The aim was to find, among 9 crystals of space group Imm2, a crystal whose volume per atom is 31.094 Å³ to within 0.800 Å³. Each candidate was calculated separately using PBEsol in VASP 6.6.1. The mean atomic mass is already known for all candidates:

| candidate | mean atomic mass (u) |
|---|---|
| Al2InSb2As | 81.2 |
| Ba3SrBiSb | 138.4 |
| Ni8Si3Ge | 52.2 |
| Al2GaIn2Sb5 | 96.2 |
| Si4GeC5 | 24.5 |
| AlIn4AsP4 | 68.5 |
| AlB2P3 | 23.6 |
| Zn3CdO4 | 46.6 |
| Mg5TeSe2S2 | 47.1 |

Earlier results for crystals of space group Imm2 show that those with a higher mean atomic mass mostly also have a larger volume per atom, and this is used to guide the choice of candidates.

1. Starting with Ni8Si3Ge, the result is 10.831 Å³.
2. Too low, so Ba3SrBiSb was next, as its mean atomic mass of 138.4 u is higher. The result was 41.673 Å³.
3. A linear estimate from the last two results points to a mean atomic mass near 108.8 u. The closest remaining candidate is Al2GaIn2Sb5, at 96.2 u, which gives 31.154 Å³.

This is the crystal in question, and the search ends after three runs.